Using r2SCAN in the unnamed code, we calculate the mean nearest-neighbour distance of 14 crystals that contain gold one at a time until we find one at 2.56 Å, within 0.03 Å.

The following table lists the mean atomic mass of each candidate, known before the search.

| candidate | structure | mean atomic mass (u) |
|---|---|---|
| InCuAu2 | P-6m2 | 143 |
| Al3Ni2Au3 | P4mm | 99 |
| La2AgAuSb4 | P-4m2 | 134 |
| NiAuF6 | P-3 | 46 |
| AuSnSb | P2_13 | 146 |
| BeAu2SnS4 | I-4 | 81 |
| AuI | wurtzite | 162 |
| LuAl7Au3 | R-3c | 87 |
| YMgAu | P-62m | 103 |
| Cu2Au | CdI2 type | 108 |
| Y5AuTe4 | I4/m | 115 |
| LaGaAu | P6_3/mmc | 135 |
| MgAuSn | P6_3mc | 113 |
| CuAuPd2Sn | P3m1 | 118 |

For crystals that contain gold, previous results suggest that the mean atomic mass and the mean nearest-neighbour distance tend to rise together: a higher mean atomic mass mostly means a larger mean nearest-neighbour distance. The search makes use of this.

Our first calculation was for Y5AuTe4. Its mean nearest-neighbour distance is 2.96 Å. The result is above the target, which points to a crystal with a lower mean atomic mass. Next is BeAu2SnS4 (81 u), giving 2.26 Å. Drawing a straight line through the last two results, we expect the target at a mean atomic mass of roughly 96 u. Al3Ni2Au3, with 99 u, is the nearest remaining candidate and gives 2.57 Å. The result lies close enough to 2.56 Å, which makes this crystal the one we wanted. The search ended after three runs.